Matching a chosen Debye temperature within a set of crystals of space group F-43m that contain oxygen

This search goes through 9 crystals of space group F-43m that contain oxygen looking for a Debye temperature of 768.7 K within 10.0 K. The Debye temperature of each candidate comes from a separate MACE-MPA-0 calculation in MACE 0.3.16.

Each candidate's mean atomic mass is available from the outset and is listed below.

| candidate | mean atomic mass (u) |
|---|---|
| KBaNbPbO6 | 57 |
| Cd4SiSnO8 | 52 |
| BaTaAlPbO6 | 65 |
| Mg4TiSiO8 | 22 |
| BaSrZrTiO6 | 46 |
| KSrTaNbO6 | 50 |
| MgAl4CuO8 | 23 |
| BaSrZrGeO6 | 48 |
| MgZnAl4O8 | 23 |

The search draws on a trend seen in earlier results for crystals of space group F-43m that contain oxygen: a higher mean atomic mass mostly comes with a lower Debye temperature.

The first candidate is KSrTaNbO6, and its Debye temperature comes out at 532.8 K. The result is below the target. Next is MgAl4CuO8, whose mean atomic mass is lower at 23 u, and it comes out at 727.4 K. We need to go up, so we try Mg4TiSiO8, whose mean atomic mass of 22 u is lower. The calculation gives 776.7 K. That matches 768.7 K within the tolerance, so this crystal is the one, found after three runs.